To find which of 14 crystals that contain samarium reaches a volume per atom of 28.50 Å³ to within 0.60 Å³, candidates were calculated in turn using PBE as implemented in VASP.

The table below gives the known mean atomic mass of every candidate.

```
candidate     structure  mean atomic mass (u)
Sm2Zn3Fe3Si3       Amm2                    68
Sm4Al6Ga6Ni       Im-3m                    73
Sm3GaCo3           Cmcm                   100
SmY2CrCo           Pnnm                    88
Sm10Zn3Cr      P6_3/mmc                   125
SmYCo17             R3m                    65
Sm2Mn12P7           P-6                    56
Sm2Fe6Si3          Amm2                    65
Sm10Cd3Fe      P6_3/mmc                   135
Sm12Mn6Hg          Im-3                   123
Sm2Cr2Fe15         R-3m                    65
SmZnFe2            Pnma                    82
Sm2Zn2Co15         R-3m                    69
SmMn3FeSi        P6/mmm                    67
```

In earlier results for crystals that contain samarium, the mean atomic mass and the volume per atom mostly rise together, and this relation guided which candidate came next. Starting with Sm3GaCo3, the calculation gives a volume per atom of 19.82 Å³. Too low a value calls for a higher mean atomic mass, so Sm10Cd3Fe, with 135 u, follows and gives 29.53 Å³. According to a linear estimate, the target corresponds to a mean atomic mass of about 131 u. The candidate closest to this among those left is Sm10Zn3Cr (125 u), with a result of 28.18 Å³. This crystal is therefore the one that was sought, and the search ended there.